**Locating a crystal with a specified effective hole mass among crystals that contain arsenic**

The question was which of 14 crystals that contain arsenic had an effective hole mass of 0.457 mₑ, within 0.040 mₑ. The effective hole mass was calculated for one candidate at a time with SCAN in VASP.

Before the search, the band gap of every candidate was available from earlier work, and these values were tabulated as follows.

```
candidate   structure  band gap (eV)
Ag3AsSe3          R3c            1.0
AlTlAsP           R3m            0.4
In2AsP         Pmn2_1            0.4
Al3SbAs2         P3m1            1.0
Ga2BSbAs2        P3m1            0.9
Mg6Sb3As         R-3m            0.5
Ga2AsP         Pmn2_1            1.1
Al2SbAs         P-4m2            1.0
Al2GaAsP2       I-4m2            1.8
BaNbAsO6         P312            2.5
Al3Sb2As        I-4m2            1.2
B5SbAs2P2        Imm2            0.6
Al6Sb3As2P         Cm            0.8
Au3AsSe3          R3c            1.3
```

The choice was guided by earlier results for crystals that contain arsenic, in which a larger band gap mostly went with a larger effective hole mass. The search began with B5SbAs2P2, which gave 0.256 mₑ. The result was too low. A candidate with a larger band gap was therefore chosen, Ga2BSbAs2 at 0.9 eV, and it gave 0.135 mₑ. The result for Ga2BSbAs2 moved away from the target, against the rule of thumb, which showed that the band gap was not all that mattered. The search was continued. Since the result was too low, the next candidate was chosen with a larger band gap. This was Au3AsSe3 (1.3 eV), which gave 1.051 mₑ. This was too high, so a crystal with a smaller band gap was tried next: Ag3AsSe3, with a band gap of 1.0 eV. It gave 0.469 mₑ. This crystal therefore matched the target of 0.457 mₑ, and the search was complete after four runs.